This section determines, by r2SCAN calculations in VASP 6.6.1, the biaxial strain in the (11-20) plane that brings the volume per atom of LiAlO2 (R-3m) to 8.033 Å³ with a tolerance of 0.020 Å³. Only the settings -0.8, 0, +0.8 and +1.6 % are available for these runs.

Starting at +1.6 % yields 8.206 Å³. It is known that stretching a crystal usually gives it more volume. With the present value too high, the search therefore moves to 0 %, which returns 7.983 Å³. The runs at 0 % and +1.6 % now bracket the target. A run at the intermediate setting +0.8 % gives 8.094 Å³. The target of 8.033 Å³ falls between the results for 0 % and +0.8 %, two neighbouring settings, and outside the tolerance of both. The search therefore closes with no setting found. The nearest result is 7.983 Å³, from 0 %, and a straight-line estimate places the target at about +0.36 %.